A wanted shear modulus among crystals of space group R3m that contain carbon

Question: which of 11 crystals of space group R3m that contain carbon reaches a shear modulus of 53.15 GPa, within 4.00 GPa? I answer it one calculation at a time, with MACE-MPA-0 in MACE 0.3.16. The formation energy of every candidate is already known from earlier calculations. I list them here.

\begin{tabular}{lr}
\hline
candidate & formation energy (eV/atom) \\
\hline
NbCrSiC & -0.2796 \\
HfWCN & -0.7907 \\
HfV4CN4 & -1.0571 \\
MgSiSeC & 0.1138 \\
ZrVC2 & -0.0973 \\
MgSnSeC & 0.2777 \\
NbGaC2 & 0.3690 \\
Ta2Nb2SiC3 & -0.5284 \\
MgGeSeC & 0.2653 \\
Ti5AlRuC3 & -0.7216 \\
HfWSnC & -0.3385 \\
\hline
\end{tabular}

Among crystals of space group R3m that contain carbon, a higher formation energy has mostly gone with a lower shear modulus in earlier results. This guides my choice.

The first calculation, for HfWSnC, gives 63.35 GPa.

The result is above the target, so the next pick has a higher formation energy. That is NbCrSiC, with -0.2796 eV/atom, and it gives 69.69 GPa.

The rule of thumb fails for NbCrSiC: its result moved away from the target. The formation energy alone is not enough. I continue. Since the result is above the target, ZrVC2 is chosen next for its higher formation energy of -0.0973 eV/atom. Its result is 51.68 GPa.

This crystal fits, which ends the search.